Finding the biaxial strain in the (001) plane at which CaF2 (fluorite) reaches a target density

At which biaxial strain in the (001) plane does the density of CaF2 (fluorite) reach 3.349 g/cm³, within 0.010 g/cm³? This section answers the question with LDA calculations in CP2K. Calculations are available only at 0, +1.5, +3 and +4.5 %.

A first calculation at +4.5 % yields 3.151 g/cm³. It is known that stretching a crystal usually lowers its density. Given a result that is too low, the search continued with +1.5 %, which gave 3.286 g/cm³.

A linear estimate from the last two runs places the target near +0.1 %. The closest setting that can be used is 0 %, and it yields 3.354 g/cm³. This satisfies the tolerance around the target 3.349 g/cm³, and the search concludes after three runs.